### Finding the biaxial strain in the (0001) plane that gives ZnHgS2 (R3m) a chosen volume per atom

Using PBE in VASP 6.6.1, we vary the biaxial strain in the (0001) plane for ZnHgS2 (R3m) until its volume per atom comes to 23.74 Å³, within 0.05 Å³. The set of possible settings is limited to 0, +1, +2 and +3 %.

The search begins with a run at 0 %, which gives 23.42 Å³. The value so far is too low. Since stretching a crystal usually gives it more volume, the next run uses +2 %, which gives 24.02 Å³.

A linear estimate from the last two runs puts the target near +1.1 %. We run at +1 %, the closest setting available, and get 23.72 Å³. That is close enough to the target of 23.74 Å³, and the search stops.